The question is which pressure brings the lattice parameter b of AlGa7N8 (Cm) to 3.1309 Å, within 0.0020 Å. Calculations with PBEsol in VASP answer it. The available settings are limited to 0, 2, 4, 6 and 8 GPa.

At 0 GPa the result is 3.1727 Å. Pressure usually shortens the lattice parameters. With the value too high, the next run uses 2 GPa and gives 3.1620 Å. By a linear estimate the target lies at about 7.8 GPa. The next run is at the nearest available setting, 8 GPa: 3.1322 Å. The result lies within tolerance. Total: three runs.